The question: at which pressure does the lattice parameter a of BP (wurtzite) reach 3.13 Å, within 0.01 Å? Calculations with GFN1-xTB in tblite answer it. Runs are available only at 0, 4, 8 and 16 GPa.

We begin at 0 GPa. The result is 3.22 Å. At this point the value is too high. A known fact helps here: pressure usually shortens the lattice parameters. It points the search toward 4 GPa. The value for 4 GPa is 3.19 Å. We moved in the right direction, but too little. The next setting, 8 GPa, goes further. The result is 3.17 Å. The last two runs define a straight line. That line hits the target at roughly 16.0 GPa. The run at 16 GPa, the nearest setting, gives 3.13 Å. This meets the target within the tolerance. The search took four runs.